Solution sheet: minimum direct gap of crystals of four elements

Goal: a minimum direct gap of 1.73 eV, within 0.20 eV. Candidates: 14 crystals of four elements. Method: RPBE in SIESTA, one candidate per run. All structures had been relaxed with PBE first. That is a different method from the one used here.

For every candidate, the mean atomic mass is already available:

```
candidate    structure  mean atomic mass (u)
LaYAl2O6           R32                  37.8
La2LuAlO6       P4/mmm                  57.6
Zr2HfTiO8         Pmm2                  44.7
Li4GeS3O        Cmc2_1                  23.6
Y2SiGeO7            Cm                  35.5
BaHfAl2O6          R32                  46.6
CsLaNb2O7       P4/mmm                  51.8
Zn2Cd2HgSe5       P3m1                  95.1
Mg2ZnCd4S7        R-3m                  56.3
BaZrAl2O6          R32                  37.9
K2Li3GaO4       P2_1/c                  23.3
Zr2HfGeS8         Pmm2                  57.5
HfSiGeN4            Cm                  47.9
Ba2TiSnO6         Pmm2                  53.7
```

Earlier results for crystals of four elements help here. In these, the minimum direct gap is mostly smaller when the mean atomic mass is higher.

The first candidate is Mg2ZnCd4S7. Its minimum direct gap comes out as 0.80 eV.

The value is too low. A lower mean atomic mass should help, so we try Zr2HfTiO8 (44.7 u). It gives 2.29 eV.

Draw a straight line through the last two results. It meets the target at a mean atomic mass of about 49.1 u. So we try HfSiGeN4, whose mean atomic mass is 47.9 u. It gives 1.56 eV.

The result meets 1.73 eV. This is the crystal we sought, found after three runs.